### The density across crystals of two elements and how to hit a target

This section looks for a crystal among 14 crystals of two elements whose density is 19.413 g/cm³, give or take 0.500 g/cm³. Candidates are calculated one by one with PBEsol in VASP 6.6.1.

Below we list the mean atomic mass, which is already available for all candidates.

```
candidate,structure,mean atomic mass (u)
VTe,Cmcm,89.27
Ag3Au5,I4/mmm,163.56
Pt3Ru,Cu3Au type,171.58
MgCd,Fd-3m,68.36
CrC,WC type,32.00
CoMo,Pmma,77.44
IrSn,P6/mmm,155.47
Fe3W,Cu3Au type,87.84
YFe5,P6/mmm,61.36
Rb2S,antifluorite,67.67
Al2Cu,antifluorite,39.17
Ta2Mo,CdI2 type,152.62
TaP,I4_1md,105.96
Al3Ir,Cu3Au type,68.29
```

Among crystals of two elements, earlier results indicate that the mean atomic mass and the density tend to rise together. This is used to guide the choice. We begin with VTe, whose density comes out as 7.164 g/cm³. With the result below the target, we try Pt3Ru, whose mean atomic mass of 171.58 u is higher. Its result is 19.544 g/cm³. This is the crystal we were looking for, so the search stops here.